# Adjustment of biaxial strain in the (001) plane to set the density of BaSrZrTiO6 (Pmm2)

The aim was to find the biaxial strain in the (001) plane at which the density of BaSrZrTiO6 (Pmm2) reached 5.394 g/cm³, within 0.020 g/cm³. This was answered with r2SCAN calculations in the unnamed plane-wave code. Runs were possible only at the following settings: 0, +1.5, +3 and +4.5 %.

At 0 %, the first run gave 5.604 g/cm³.

With the value so far too high, the search moved to the side indicated by the physics, because stretching a crystal usually lowers its density. The run at +3 % gave 5.395 g/cm³. That met the target of 5.394 g/cm³ within the tolerance, so the search stopped.